Biaxial strain in the (0001) plane as a means of adjusting the volume per atom of Al3GaO6 (R3)

The question was at which biaxial strain in the (0001) plane the volume per atom of Al3GaO6 (R3) comes to 8.54 Å³, within 0.02 Å³. We answered it with LDA calculations in VASP 6.6.1. No setting other than -1.5, -0.75, 0, +0.75 and +1.5 % is accessible to the calculations.

At 0 %, the first calculation gave 8.64 Å³. So far the result is too high. It is known that stretching a crystal usually gives it more volume. The search therefore moves to −1.5 %. There the value is 8.46 Å³.

A linear estimate from the last two runs places the target near −0.83 %. We used the nearest available setting, −0.75 %, and obtained 8.55 Å³. This meets the tolerance. In total, the search required three runs.

The following table summarizes every run in the sequence in which it was carried out.

\begin{tabular}{lr}
\hline
strain (\%) & volume per atom (Å³) \\
\hline
0 & 8.64 \\
-1.5 & 8.46 \\
-0.75 & 8.55 \\
\hline
\end{tabular}